## Which of the crystals that contain indium has the wanted elastic constant C13

The question is which of 16 crystals that contain indium has an elastic constant C13 of 24.9 GPa, within 3.0 GPa. The elastic constant C13 is calculated for one candidate at a time with SevenNet-l3i5 in SevenNet.

Below, the candidates are listed with their mean nearest-neighbour distance, taken from earlier calculations.

```
candidate	mean nearest-neighbour distance (Å)
ScInSe3 (R-3c)	2.6031
Ga2InBiO6 (R3)	2.0448
AlIn3O6 (R3)	2.0158
MgHfInC (P-6m2)	2.4845
ScInO3 (R3c)	2.0979
InAg9SnSb (P4mm)	3.0018
Mg3GaInO6 (R3m)	1.9939
AlInAs2 (P-4m2)	2.5474
AlGa3In2N6 (P3m1)	1.9813
GaInBi2 (P4_2/nmc)	3.0718
InAg3Au (R3m)	2.9282
In3CuAu2 (P-3m1)	2.7439
InAgAu2 (P-6m2)	2.8838
GaInN2 (P-4m2)	2.0412
In2PF (P4/nmm)	2.5674
GaInSe3 (R-3c)	2.5990
```

Among crystals that contain indium, the mean nearest-neighbour distance and the elastic constant C13 have mostly moved in opposite directions in earlier results: where the mean nearest-neighbour distance is larger, the elastic constant C13 is usually lower. The search uses this as a guide.

The first candidate is Mg3GaInO6, and its elastic constant C13 comes out as 84.9 GPa. Above target. The next choice is In3CuAu2, with a larger mean nearest-neighbour distance of 2.7439 Å, giving 56.5 GPa. Too high, so I pick InAg9SnSb, whose mean nearest-neighbour distance is larger at 3.0018 Å. Its result is 68.4 GPa. InAg9SnSb does not follow the rule of thumb: its result moved away from the target. So mean nearest-neighbour distance is not the whole story. The search goes on. Since the value is too high, a larger mean nearest-neighbour distance is needed. GaInBi2 has 3.0718 Å and gives 24.8 GPa. That matches the target of 24.9 GPa, and the search stops after four runs.